Thickness of a film with (101) faces as a control on the electron affinity of SnO2 (rutile)

We ask at which thickness of a film with (101) faces the electron affinity of SnO2 (rutile) reaches 6.333 eV, within 0.008 eV, and answer with PBEsol+D3(BJ) calculations in GPAW. HSE06 supplies the relaxed structures on which these calculations rest. Runs are available at 5.3, 8, 10.7 and 13.3 Å and at no other setting, so the answer must be one of these.

We begin at 5.3 Å, which gives 6.262 eV.

Our first choice is the setting at one end of the range, and the result is too low. Only one side is left to search. We continue with 8 Å, which gives 6.331 eV. That value lies close enough to the target, 6.333 eV, and we stop after two runs.